**Mean nearest-neighbour distance of HfSiSnO6 (P2) as a function of pressure**

Target: a mean nearest-neighbour distance of 1.744 Å (within 0.001 Å) for HfSiSnO6 (P2). The pressure is varied and each setting is calculated with PBEsol in the unnamed code. The answer is limited to the computed settings, which are 0, 1.5, 3 and 4.5 GPa.

Starting at 0 GPa, the run gives 1.760 Å. The current result is too high, and pressure usually brings the atoms closer together. The search therefore moves to 3 GPa. This gives 1.750 Å. A straight line through the last two runs reaches the target at about 4.8 GPa. The nearest available setting, 4.5 GPa, gives 1.745 Å. This value is close enough to 1.744 Å, so no further runs are needed. Total: three runs.